We want to know at which pressure the density of CsAgO (I4/mmm) comes to 5.7 g/cm³, allowing a deviation of 0.1 g/cm³. Calculations with PBE+D3(BJ) in SIESTA give the answer. The set of allowed settings is limited to 0, 2, 4 and 6 GPa.

As a starting point, we take 0 GPa. The result is 5.3 g/cm³. At this point the value is too low. It is known that pressure raises the density, so the search moves to 2 GPa. The result there is 5.7 g/cm³. This is within the tolerance, so the search ends after two runs.